At what strain along [001] under uniaxial stress does TaC (rock salt) have a density of 13.834 g/cm³, within 0.020 g/cm³? This is determined by calculation, using revPBE in GPAW. The settings that can be calculated are -1.5, 0, +1.5 and +3 %. Values in between cannot be run.

The first run, at 0 %, gives 14.128 g/cm³.

With the current result too high, the search moves to +1.5 %, because stretching a crystal usually lowers its density. The new value is 13.973 g/cm³.

The last two runs, joined by a straight line, point to about +2.8 %. The run at +3 %, the nearest available, gives 13.824 g/cm³.

This meets the target of 13.834 g/cm³ within tolerance. The search is complete after three runs.